Which of 12 crystals of two elements has a volume per atom of 21.5 Å³ within 2.0 Å³? Volume per atom is calculated one candidate at a time with PBE in VASP. Candidates and their known mean atomic mass:

| candidate | structure | mean atomic mass (u) |
|---|---|---|
| BeH2 | C2/c | 4 |
| Hg3P2 | P6/mmm | 133 |
| Si4N | R3m | 25 |
| PbTe | P4mm | 167 |
| SiSe4 | I-43m | 69 |
| In3P2 | P1 | 81 |
| K2Cd | Pnnm | 64 |
| AlO2 | P1 | 20 |
| SiGe4 | P-3m1 | 64 |
| ZnCu | P6_3/mmc | 64 |
| Na16H | Pmm2 | 22 |
| Mg3Se4 | Cmmm | 56 |

The search is guided by earlier results for crystals of two elements: where the mean atomic mass is higher, the volume per atom is mostly larger as well.

K2Cd first. Its volume per atom comes out as 54.9 Å³.

The result is too high, which points to a lower mean atomic mass. The next candidate is therefore AlO2, with a mean atomic mass of 20 u, and it gives 11.1 Å³.

Linear estimate: mean atomic mass of about 30 u. Closest remaining candidate Si4N (25 u) gives 13.8 Å³.

Since the result falls short, the next pick has a higher mean atomic mass: Mg3Se4 at 56 u, yielding 22.1 Å³.

Match found after four runs: this crystal meets 21.5 Å³ within tolerance.